At what strain along [111] under uniaxial stress does the density of MnAl (CsCl type) come to 5.450 g/cm³, within 0.005 g/cm³? Calculations with PBEsol in Quantum ESPRESSO 7.5 will settle this. It is worth stating the constraint explicitly: the only settings available for runs are -1.5, -0.75, 0, +0.75 and +1.5 %.

At 0 %, the starting point, the result is 5.495 g/cm³. The value so far is too high. Since stretching a crystal usually lowers its density, the next setting should lie on the side this indicates, and so we take +1.5 %, which gives 5.449 g/cm³. With this the target of 5.450 g/cm³ is reached within the tolerance, and the search ends after two runs. For exactly 5.450 g/cm³, interpolation between the runs gives a setting of about +1.467 %.